Candidates: 10 crystals of space group Amm2. Target formation energy: −0.4939 eV/atom, within 0.0500 eV/atom. Method: HSE06 in the unnamed plane-wave code, one candidate at a time.

Earlier calculations give the mean nearest-neighbour distance of each candidate:

| candidate | mean nearest-neighbour distance (Å) |
|---|---|
| TaWMo2N4 | 2.161 |
| V2Co4Si3Ge | 2.309 |
| W2SiGe3 | 2.636 |
| V3Rh5 | 2.603 |
| Zr2TeSe | 2.778 |
| Zr3Ta5N8 | 2.208 |
| Ta5V3N8 | 2.132 |
| TiAl4Mo | 2.640 |
| Nb6PbO16 | 1.947 |
| ZrTiW2N2 | 2.031 |

Earlier results cover crystals of space group Amm2. In these, the formation energy is mostly higher where the mean nearest-neighbour distance is larger. The search uses this as a guide.

1. TiAl4Mo is calculated first. It gives −0.3299 eV/atom.
2. That is too high. The next candidate has a smaller mean nearest-neighbour distance: V3Rh5, at 2.603 Å. It gives −0.4591 eV/atom.

This crystal meets the target of −0.4939 eV/atom. The search stops.